Which of 11 crystals of space group Cm has a band gap of 2.13 eV, within 0.20 eV? Candidates are calculated one at a time with G0W0@PBE in VASP 6.6.1. Structural relaxation had been carried out beforehand with PBEsol. The following table gives the known mean atomic mass of every candidate.

| candidate | mean atomic mass (u) |
|---|---|
| LiGaSeS | 46.9 |
| Rb2KNaS6 | 42.5 |
| MgZn3O4 | 35.6 |
| Al2Ga3InP6 | 47.0 |
| AlGaSbP | 62.4 |
| Al3GaP4 | 34.3 |
| AlGaO3 | 28.9 |
| In2SiGeO7 | 40.2 |
| Nb2B2SO7 | 29.3 |
| Al2SiGeO7 | 24.2 |
| Ga2SiGeO7 | 32.0 |

Among crystals of space group Cm, a higher mean atomic mass has mostly gone together with a smaller band gap in earlier results, and the choice was made accordingly.

The search begins with Rb2KNaS6, which gives 2.99 eV.

The result is too high, so a crystal with a higher mean atomic mass is chosen next: Al2Ga3InP6, with 47.0 u. It gives 2.19 eV.

With this result the search is complete: this crystal is the one required.